Which share of Br replaced by I gives CdSnBr4 (C2/m) a lattice parameter c of 7.3971 Å, within 0.0200 Å? Runs with rev-vdW-DF2 in VASP settle this. Calculations can only be run at the following settings: 0, 25, 50, 75 and 100 %.

The first run, at 75 %, gives 7.5583 Å. The value is above the target. With a single run the direction is unknown, so we try 50 %, which gives 7.4490 Å. Since the last step did not go far enough, 25 % is tried next, giving 7.4016 Å. That is close enough to the target, so we stop here.